A density of 4.3 g/cm³, to within 0.2 g/cm³, is wanted from among 13 crystals that contain phosphorus. The density is worked out in VASP with PBEsol, one crystal at a time.

The candidates, with their known mean atomic mass:

\begin{tabular}{lr}
\hline
candidate & mean atomic mass (u) \\
\hline
Al5GaAs2P4 (Cm) & 40 \\
GaBP2 (P3m1) & 36 \\
AlGa2As2P (P3m1) & 58 \\
Na9Sb2P (Immm) & 40 \\
Al6As5P (Cm) & 47 \\
W3P2N (P-62c) & 105 \\
Al3GaInAs2P3 (Pm) & 51 \\
AlIn3Sb2P2 (Fmm2) & 85 \\
Bi4P4Te3S3 (P2/m) & 103 \\
Na6BiP (P-3m1) & 47 \\
Al2InSb2P (P3m1) & 74 \\
Na2PO8F (P3) & 19 \\
Mg4PbAs2P2 (P4/mmm) & 57 \\
\hline
\end{tabular}

Earlier results for crystals that contain phosphorus show that those with a higher mean atomic mass mostly have a higher density. This guides the choice here, though the rule is drawn from crystals that contain phosphorus only.

Al3GaInAs2P3 is calculated first and gives 3.8 g/cm³. Too low. The next candidate should have a higher mean atomic mass, so Mg4PbAs2P2 (57 u) is tried. It gives 3.9 g/cm³. On a linear estimate the target needs a mean atomic mass of about 81 u. Among the remaining candidates, AlIn3Sb2P2 is closest at 85 u. Its result is 5.0 g/cm³. Joining the last two points with a straight line gives a mean atomic mass near 67 u. Al2InSb2P, with 74 u, is nearest among the rest and gives 4.4 g/cm³. This is the crystal in question, and the search ends.